Of 11 crystals of four elements, one with a band gap of 4.0 eV, within 0.2 eV, is sought. Each candidate is calculated in turn with HSE06 in VASP. Before these calculations, the structures had been relaxed with PBE.

The table gives the known mean atomic mass of each candidate.

```
candidate	mean atomic mass (u)
Al12SbAs9P2 (Pm)	49.24
Al2B4P5N (Cm)	22.17
CsBaBr2Cl (P4/mmm)	93.10
MgCdTeS (R3m)	74.09
ZnHg2Te2S (P3m1)	125.64
La2BiClF2 (P4mm)	93.37
BaSrZr2O6 (Pmma)	50.34
ZrTiPb2O6 (Cm)	64.95
InGeBiTe4 (P2)	129.55
GaIn2As2N (P3m1)	77.20
SnPbSO2 (P4/mmm)	77.99
```

Earlier results for crystals of four elements show that those with a higher mean atomic mass mostly have a smaller band gap. This guides the choice among the candidates. Starting with ZnHg2Te2S, the band gap comes out as 0.0 eV. Since the last result is too low, the next candidate has a lower mean atomic mass: BaSrZr2O6, at 50.34 u, giving 4.7 eV. A straight line through the last two results puts the target at a mean atomic mass of about 61.55 u. Nearest among those left: ZrTiPb2O6 (64.95 u), which gives 3.9 eV. This crystal is the one sought, and the search ends.